### Matching a target minimum direct gap within crystals that contain gallium

I looked for a crystal among 8 crystals that contain gallium whose minimum direct gap is 0.256 eV, allowing 0.050 eV either way, using r2SCAN in the unnamed code on one candidate at a time. The geometries come from an earlier relaxation with rVV10.

For each candidate the table gives the known mean atomic mass.

```
candidate         mean atomic mass (u)
GaP (P6_3/mmc)                   50.35
Ga2Ge2O5 (P-3m1)                 40.52
GaB3P2N2 (Pmm2)                  24.01
Ga4TeSeS2 (P3m1)                 68.70
GaSBr (Pmmn)                     60.56
Ga2PI (P3m1)                     74.33
GaTlSeS (P-6m2)                  96.28
GaN (P6_3/mmc)                   41.87
```

Among crystals that contain gallium, a higher mean atomic mass has mostly gone with a smaller minimum direct gap in earlier results, so I let that guide which candidate to try. My first calculation is for Ga4TeSeS2. The result is 0.692 eV. That is too high, so I take a crystal with a higher mean atomic mass: GaTlSeS, with 96.28 u. It gives 0.242 eV. The result is close enough to 0.256 eV, which makes this the crystal I was after.